Which of these 11 crystals that contain zinc reaches a formation energy of −2.1544 eV/atom, within 0.0800 eV/atom? Candidates are calculated singly with PBE in CP2K. From earlier calculations, the candidates have the following values of mean nearest-neighbour distance.

```json
[
  {"candidate": "CaHf2ZnO6 (P4/mmm)", "mean nearest-neighbour distance (Å)": 2.1988},
  {"candidate": "LiZnAsO4 (I-4)", "mean nearest-neighbour distance (Å)": 1.8102},
  {"candidate": "Li3Zn (I4/mmm)", "mean nearest-neighbour distance (Å)": 2.8190},
  {"candidate": "ZnSiO3 (Ibam)", "mean nearest-neighbour distance (Å)": 1.7018},
  {"candidate": "Sc4ZnPb (P-6m2)", "mean nearest-neighbour distance (Å)": 2.9424},
  {"candidate": "ZnAl6Pd (Pmmm)", "mean nearest-neighbour distance (Å)": 2.7451},
  {"candidate": "LaZn2 (cubic Laves)", "mean nearest-neighbour distance (Å)": 3.0078},
  {"candidate": "Zn2Cd3Te2Se2S (Cm)", "mean nearest-neighbour distance (Å)": 2.5737},
  {"candidate": "Zn6CdHgSe8 (Cm)", "mean nearest-neighbour distance (Å)": 2.5137},
  {"candidate": "Zn3Cd2SeS4 (R3m)", "mean nearest-neighbour distance (Å)": 2.4268},
  {"candidate": "ZnRe2 (I4/mmm)", "mean nearest-neighbour distance (Å)": 2.6274}
]
```

Earlier results for crystals that contain zinc show that a larger mean nearest-neighbour distance mostly goes with a higher formation energy. This guides the choice. We start with Zn2Cd3Te2Se2S: −0.5739 eV/atom. Too high, so the next pick has a smaller mean nearest-neighbour distance: LiZnAsO4, 1.8102 Å, giving −1.4946 eV/atom. Since the value is too high, ZnSiO3 follows, its mean nearest-neighbour distance being smaller at 1.7018 Å. It yields −2.1852 eV/atom. This is the crystal sought, found after three runs.